### Picking one of the crystals of space group P-43m by its formation energy

Our question: which of 8 crystals of space group P-43m has a formation energy of -0.60 eV/atom, within 0.05 eV/atom? We calculate the formation energy for one candidate at a time, with SCAN in GPAW 26.7.0. Earlier calculations give the mean nearest-neighbour distance of each candidate. They are listed below.

| candidate | mean nearest-neighbour distance (Å) |
|---|---|
| Ca4GeBr4 | 2.930 |
| Li4Zn4As3P | 2.507 |
| AlB3P4 | 2.055 |
| Zn4SeS3 | 2.345 |
| Ba4GeBr4 | 3.241 |
| AlGa3P4 | 2.366 |
| Ge5C3 | 2.087 |
| Li4Zn4AsP3 | 2.479 |

Among crystals of space group P-43m, a larger mean nearest-neighbour distance mostly goes with a lower formation energy. This guides our choice.

Candidate one is AlB3P4, with a result of -0.29 eV/atom. Since the value exceeds the target, the next candidate should have a larger mean nearest-neighbour distance. This is Ge5C3, at 2.087 Å, which yields 0.61 eV/atom. Against expectation, Ge5C3 moved us away from the target. The mean nearest-neighbour distance does not settle everything. We continue the search. Since the value exceeds the target, the next candidate should have a larger mean nearest-neighbour distance. This is Ca4GeBr4, at 2.930 Å, which yields -1.58 eV/atom. Fit a straight line to the last two points. The target falls at a mean nearest-neighbour distance of roughly 2.553 Å. We pick Li4Zn4As3P (2.507 Å), the nearest one left. We get -0.58 eV/atom. That is our crystal. In total we made four runs.